YTl (CsCl type): adjusting the share of Tl replaced by Zn to reach a given lattice parameter c

Our question concerns YTl (CsCl type): what share of Tl replaced by Zn brings its lattice parameter c to 6.27 Å, give or take 0.02 Å? To find out, we run PET-OMAD-S calculations in UPET 0.3.1. The set of possible settings is fixed: runs can be made at 0, 33.3, 66.7 and 100 %, but not at any other value.

Our first run is at 100 %, and it comes out at 6.10 Å. Run one took an extreme setting and fell short. Settings on one side are all that is left. Trying 33.3 % gives 6.37 Å. The linear estimate based on the last two runs is about 58 %. Since 66.7 % is the nearest setting we have, we run there and find 6.27 Å. Since the value now falls within the tolerance, no further runs are needed, and the search finishes after three runs.